Which of 11 point defects in crystals that contain silicon has a maximum gap near the Fermi level of 1.01 eV, within 0.06 eV? The maximum gap near the Fermi level is calculated with r2SCAN in GPAW, one candidate at a time. From earlier calculations, the candidates have the following changes in volume per atom:

```
candidate	crystal structure	defect	change in volume (%)
Si6GeC5	P31m	Pb-doped, cell of 36 atoms	2.90
Ru4Si3Ge	R3	Al-doped, cell of 32 atoms	-0.29
SiGe2	Pm	As-doped, cell of 24 atoms	0.19
Si2GeSnO8	Pm	6.25% F	4.07
Si11Ge	Pmm2	Mg-doped, cell of 24 atoms	2.13
Si4SnC5	P3m1	Bi-doped, cell of 40 atoms	1.32
Si3Ge2	Cm	P-doped, cell of 30 atoms	-0.59
ZrSiC2	R3m	Al-doped, cell of 28 atoms	1.01
Si3Ge3N8	P-6	Sb-doped, cell of 28 atoms	3.96
SiGe2Sn	P-4m2	25% Ga	-2.61
Si3Ge4Sn	P-43m	Al-doped, cell of 32 atoms	-1.16
```

In earlier results for point defects in crystals that contain silicon, those with a larger change in volume per atom mostly have a larger maximum gap near the Fermi level. The choice of candidate follows this trend.

First calculated is Bi-doped Si4SnC5: 0.32 eV. The value falls short of the target, which points to a larger change in volume per atom. Sb-doped Si3Ge3N8, with 3.96 %, gives 1.90 eV. Drawing a straight line through the two latest points gives a change in volume per atom near 2.47 %, so Mg-doped Si11Ge (2.13 %) is next. It gives 0.46 eV. Linear estimate: a change in volume per atom of about 2.83 %. Nearest remaining candidate: Pb-doped Si6GeC5, at 2.90 %, giving 1.54 eV. The search closes here. From the results and the rule used to pick candidates, the wanted change in volume per atom lies between 2.13 % and 2.90 %, and none of the untried crystals has a value in that range. Closest so far: Pb-doped Si6GeC5, with 1.54 eV.